The question here is simple: which strain along [0001] under uniaxial stress gives NbAl5 (P6_322) a mean nearest-neighbour distance of 2.770 Å, to within 0.003 Å? We answer it step by step with PET-MAD-S 1.6 calculations in UPET. Each calculation has to use one of the settings listed here: -1.6, -0.8, 0, +0.8 and +1.6 %.

Starting at 0 %, we obtain 2.793 Å.

So far the value is too high. Since stretching a crystal usually moves its atoms apart, the next setting to try is -0.8 %, which gives 2.780 Å.

A linear estimate from the last two runs points to about -1.42 %. The nearest setting we can use is -1.6 %, and it gives 2.768 Å.

This lies within the tolerance, so the search is finished after three runs.

For reference, here are all of the runs from this example, in the order we made them.

```
strain (%),mean nearest-neighbour distance (Å)
0,2.793
-0.8,2.780
-1.6,2.768
```